## Crystals that contain iridium screened by maximum atomic spin moment

Task: among 8 crystals that contain iridium, find one with a maximum atomic spin moment of 0.68 μB (tolerance 0.06 μB). Method: LDA, in Quantum ESPRESSO, one candidate per run. Before these calculations, the structures had been relaxed with PBEsol. Density of states near the Fermi level of the candidates, from earlier calculations:

```
candidate            DOS within 0.2 eV of the Fermi level (states/eV per atom)
Co3Ir (P4/mmm)                                                            1.38
Co2NiPt4Ir (P4/mmm)                                                       1.57
CoNi2Ir3Si3 (I-4m2)                                                       1.08
Co2Ir (CdI2 type)                                                         1.29
Al4Co2NiIr (P4/mmm)                                                       0.57
CoIr (R-3m)                                                               1.38
CdCoIrSi (P4mm)                                                           0.54
Fe3NiPtIr (P4mm)                                                          1.23
```

In earlier results for crystals that contain iridium, the maximum atomic spin moment is mostly larger where the density of states near the Fermi level is higher. This is used to select among the candidates.

Run 1, Co3Ir: 1.71 μB. Since the last result is too high, the next candidate has a lower density of states near the Fermi level: CoNi2Ir3Si3, at 1.08 states/eV per atom, giving 0.77 μB. Too high, so a crystal with a lower density of states near the Fermi level is next: Al4Co2NiIr, with density of states near the Fermi level 0.57 states/eV per atom. It gives 0.10 μB. The search stops here with no crystal found for the target of 0.68 μB. By the rule of the search and the results so far, the density of states near the Fermi level must lie between 0.57 states/eV per atom and 1.08 states/eV per atom, but every untried candidate lies outside this range. The closest result was that of CoNi2Ir3Si3, 0.77 μB. Total: three runs.